Calculations with UPET 0.3.1 at the PET-MAD-S 1.6 level are applied to 11 films with (010) faces that contain tellurium, one at a time, to find a crystal whose surface energy is 0.100 J/m² within 0.010 J/m².

As a starting point, the mean nearest-neighbour distance of every candidate is available from earlier calculations, and these values are given in the following table.

```
candidate        crystal structure    film  mean nearest-neighbour distance (Å)
Cd3Te2Se(010)                 Imm2  20.6 Å                                2.712
Sc2GeTe3Se(010)               Imm2   8.7 Å                                2.702
K2SiPbTe4(010)                C2/m   4.2 Å                                2.864
Pb4Te2SeS(010)                C2/m   4.4 Å                                2.838
Cd2HgTe2S(010)                Imm2   4.5 Å                                2.624
Zn3Te2S(010)                    Cm   6.3 Å                                2.415
Ge2Sb2Te5(010)                  Cm  12.0 Å                                2.786
Pb3TeSe2(010)               P2_1/m   4.4 Å                                2.861
ZnCdHgTe3(010)                Imm2   9.2 Å                                2.703
Pt6Te5S(010)                    Cm   5.8 Å                                2.510
CoTe2(010)                    Pnnm   9.3 Å                                2.507
```

The choice of candidates was guided by earlier results for films with (010) faces that contain tellurium, in which a larger mean nearest-neighbour distance is mostly accompanied by a lower surface energy. Beginning with Zn3Te2S(010), one obtains a surface energy of 0.392 J/m². Because the last value is too high, Cd2HgTe2S(010) is chosen next for its larger mean nearest-neighbour distance of 2.624 Å, yielding 0.231 J/m². A straight line through the last two points indicates a mean nearest-neighbour distance of about 2.794 Å, and Ge2Sb2Te5(010), whose mean nearest-neighbour distance of 2.786 Å is the nearest among the rest, returns 0.094 J/m². The crystal thus satisfies the requirement, and the search concluded after three runs.